Here the task is to tune the share of Sn replaced by Ge until the mean nearest-neighbour distance of ScAuSn (half-Heusler) is 2.684 Å, within 0.004 Å. The runs are done with PBEsol in the unnamed code. The available runs cover 0, 25, 50, 75 and 100 %, and no other settings.

Starting at 25 %, we obtain 2.737 Å. The value lies above the target, and one run alone does not show the direction. So we also calculate at 50 % and get 2.722 Å. The result moved the right way without reaching the target. A run further on, at 75 %, gives 2.692 Å. The last step went the right way but not far enough, so we go on to 100 %. It gives 2.683 Å. This lies within the tolerance of the target, so no further runs are needed.

For reference, the following table collects every run from this section in the order they were done.

```
share replaced (%)  mean nearest-neighbour distance (Å)
25                                                2.737
50                                                2.722
75                                                2.692
100                                               2.683
```